### Picking one of the crystals of space group Fmmm by its formation energy

The task is to pick out, from 13 crystals of space group Fmmm, a crystal whose formation energy is -0.88 eV/atom within 0.03 eV/atom. Each candidate is calculated in turn with PBE+U, using VASP.

Below, each candidate is listed with its mean atomic mass, which was known beforehand.

<table>
<tr><th>candidate</th><th>mean atomic mass (u)</th></tr>
<tr><td>K2NaCo2F7</td><td>29.3</td></tr>
<tr><td>Ba4In2Co2O9</td><td>61.2</td></tr>
<tr><td>Ba2InNiO5</td><td>58.7</td></tr>
<tr><td>Ba4Sc2Ni2O9</td><td>53.0</td></tr>
<tr><td>Sr4Gd2Pt6O13</td><td>81.7</td></tr>
<tr><td>Sr4Er2Co6O13</td><td>49.9</td></tr>
<tr><td>Ba2CrRhO5</td><td>56.6</td></tr>
<tr><td>Ba2LaFe3O7</td><td>53.3</td></tr>
<tr><td>Sr4In2Fe2O9</td><td>49.2</td></tr>
<tr><td>Rb2KCo2F7</td><td>38.4</td></tr>
<tr><td>V4Cr2O13</td><td>27.1</td></tr>
<tr><td>KBa2Fe3O6</td><td>48.1</td></tr>
<tr><td>Eu2Rh5Si4</td><td>84.6</td></tr>
</table>

What helps here is that, for crystals of space group Fmmm, earlier results show a higher mean atomic mass mostly going with a higher formation energy. I picked candidates on that basis.

Starting with Rb2KCo2F7, the result was -2.72 eV/atom. The value is too low, so the next choice was Eu2Rh5Si4, whose mean atomic mass is higher at 84.6 u. It came out at -0.86 eV/atom. That matches the target of -0.88 eV/atom within the tolerance, so this is the crystal I was looking for. It took two runs to find it.